### A target band gap among crystals that contain zirconium

Here 10 crystals that contain zirconium are searched for a band gap of 2.55 eV, within 0.10 eV, with one candidate at a time calculated by PBEsol in GPAW 26.7.0. Prior to the calculations, PBE was used to relax the crystal structures. For every candidate the mean atomic mass is already known, as listed below.

```
candidate   structure  mean atomic mass (u)
ZrTiS4             Pc                  44.6
Zr2HfTiS8       P-4m2                  55.4
Zr2InCo2       P4/mbm                  83.0
Ca2ZrTiO6        I4/m                  31.5
ZrHfSnS6         P3m1                  64.5
ZrSnSe4          Imma                  87.6
ZrHfSn2Se8       C2/m                  94.9
NaZrTiBiO6         Cm                  46.7
NaLaZr2O6       Fm-3m                  44.0
Ba3ZrTi2O9       Amm2                  49.5
```

The choice is guided by earlier results for crystals that contain zirconium: in these, a higher mean atomic mass mostly comes with a smaller band gap.

1. For Ca2ZrTiO6, the first candidate, the result is 2.84 eV.
2. Too high a result calls for a higher mean atomic mass, and NaLaZr2O6, with 44.0 u, gives 2.57 eV.

The crystal thus meets the target within the tolerance, and the search ended.